## Target electron affinity within films that contain phosphorus

Task: among 14 films that contain phosphorus, find one with an electron affinity of 4.013 eV to within 0.060 eV. Candidates are calculated one after another with PBE0@PBE in GPAW. Before these calculations, all structures had been relaxed with PBE.

From earlier calculations we already know the band gap for every candidate. Here they are:

```
candidate,crystal structure,film,band gap (eV)
Al4GaAs2P3(100),Imm2,4.0 Å,3.49
Al2AsP(010),Cm,11.9 Å,2.46
LiPS3(110),C2/m,5.6 Å,3.98
GaInAsP(11-20),P3m1,6.2 Å,2.32
AlIn2As2P(010),Cm,4.2 Å,3.16
RuP4(010),P-1,13.2 Å,1.42
Ga2AsP(11-20),R3m,6.0 Å,1.67
AlGa2InP4(010),Cm,9.9 Å,2.41
Al3As2P(11-20),P3m1,4.0 Å,3.47
Ge15P2N18(0001),–,"8 Å, P at the surface",2.81
BP(110),–,"11 Å, P at the surface",1.68
Al3BP4(010),Cm,5.6 Å,2.14
InP(110),zinc blende,6.3 Å,1.93
AlB2P3(110),Cmc2_1,5.2 Å,2.26
```

The choice is guided by earlier results for films that contain phosphorus, where a larger band gap mostly came with a smaller electron affinity.

1. RuP4(010) goes first and gives 4.547 eV.
2. Too high, so we chose AlB2P3(110), with a larger band gap of 2.26 eV. It gives 4.017 eV.

So this crystal is the one the search was after. Done after two runs.